Using the strain along [1-100] under uniaxial stress to reach a given transverse strain for As (R-3m)

The task is to find the strain along [1-100] under uniaxial stress at which As (R-3m) has a transverse strain of 1.1 %, within 0.1 %. The calculations are carried out with r2SCAN+D3(BJ) in GPAW. The runs are restricted to -2, -1, +1 and +2 %, and no other settings can be used.

The first run, at +2 %, gives -0.8 %. At this stage the value is too low. We know that a crystal that is stretched in one direction usually shrinks across it, so we move to -1 % and obtain 0.5 %. A linear estimate from the last two runs puts the target at about -2.4 %. The nearest setting we can use is -2 %, giving 1.1 %. This is within the tolerance, so the search stops here.